Finding the pressure that gives Mo4SeS7 (P3m1) a chosen minimum direct gap

What pressure gives Mo4SeS7 (P3m1) a minimum direct gap of 1.33 eV, within 0.01 eV? PBE+D3(BJ) calculations in GPAW provide the answer. The choice is limited to 0, 1, 2, 3 and 4 GPa, since runs are possible only there.

At 0 GPa, the first run gives 1.22 eV.

Too low at the end of the range: the first run leaves only one side to search. Running 2 GPa next gives 1.30 eV.

A straight line through the last two runs reaches the target at about 2.8 GPa. The nearest available setting, 3 GPa, gives 1.33 eV.

That lies close enough to the target of 1.33 eV, and the search stops here.